We search 12 crystals that contain sulfur for a mean nearest-neighbour distance of 2.40 Å. The tolerance is 0.02 Å. Candidates are calculated one at a time with PET-OMat-S in UPET 0.3.1. For each candidate, the mean atomic mass is already known:

| candidate | mean atomic mass (u) |
|---|---|
| Mg4TeS3 (P3m1) | 40.1 |
| BaSnS3 (R3m) | 70.4 |
| Cd3Te2S (P3m1) | 104.1 |
| In2TeS (R-3m) | 97.3 |
| Ti6SeS5 (P-6m2) | 43.9 |
| Zn3CdSeS3 (Cm) | 60.5 |
| CuAg2HgAs2S6 (P1) | 68.5 |
| HoS (rock salt) | 98.5 |
| Ni2SeS (R3m) | 57.1 |
| ZnSnS2 (Pmmm) | 62.1 |
| MgCd3SeS3 (R3m) | 67.1 |
| Cu2ZnSnS4 (Aem2) | 54.9 |

The trend holds within crystals that contain sulfur. Earlier results link a higher mean atomic mass to a larger mean nearest-neighbour distance in most cases. So the mean atomic mass guides the choice.

The first candidate is Cu2ZnSnS4. Its mean nearest-neighbour distance comes out as 2.32 Å.

Too low. The next choice is ZnSnS2, whose mean atomic mass is higher, at 62.1 u. Its result is 2.63 Å.

Linear estimate from the last two results: mean atomic mass about 56.8 u. Closest remaining candidate Ni2SeS (57.1 u) gives 2.29 Å.

The linear estimate from the last two results is a mean atomic mass of about 58.7 u. Among the remaining candidates, Zn3CdSeS3 is nearest, with 60.5 u. The result is 2.40 Å.

The target was 2.40 Å. This crystal meets it, so the search stops here.